## Exercise: finding a wanted substitution energy among cadmium-doped crystals

Problem: which of 13 cadmium-doped crystals has a substitution energy of 2.84 eV, within 0.10 eV? We calculate the substitution energy one candidate at a time, with PBEsol in VASP.

Earlier calculations provide one number per candidate, the distance to the site's neighbours. The table shows them.

```
candidate  crystal structure                      defect  mean distance to neighbours (Å)
In3Bi3S8                R-3m  Cd-doped, cell of 28 atoms                            2.731
Ti3Al8Mo                Imm2  Cd-doped, cell of 24 atoms                            2.829
Ga5InP6                 Pmm2  Cd-doped, cell of 24 atoms                            2.492
CoTe2                   Pnnm  Cd-doped, cell of 24 atoms                            2.832
Ga2AsP                  P3m1  Cd-doped, cell of 36 atoms                            2.556
LiYCu4                 F-43m  Cd-doped, cell of 24 atoms                            2.604
CaNiH3      cubic perovskite  Cd-doped, cell of 35 atoms                            2.542
Al2InAsP2               Imm2  Cd-doped, cell of 30 atoms                            2.573
TlMo3Te3              P6_3/m  Cd-doped, cell of 28 atoms                            3.506
TiNbAlC                P-6m2  Cd-doped, cell of 32 atoms                            2.987
Li11Mg                 P-6m2  Cd-doped, cell of 48 atoms                            3.007
Sc2AlInN4               Pmm2  Cd-doped, cell of 32 atoms                            2.372
KInTe2                I4/mcm  Cd-doped, cell of 32 atoms                            2.855
```

We can use a trend found in earlier results for cadmium-doped crystals. In these crystals, the substitution energy is mostly lower where the distance to the site's neighbours is larger. That guides our choice.

1. Step 1: calculate Cd-doped TiNbAlC. The result is 1.05 eV.
2. This is too low. So we choose a crystal with a smaller distance to the site's neighbours: Cd-doped CaNiH3, with 2.542 Å. It gives 2.88 eV.

That is close enough to 2.84 eV. This crystal is our answer.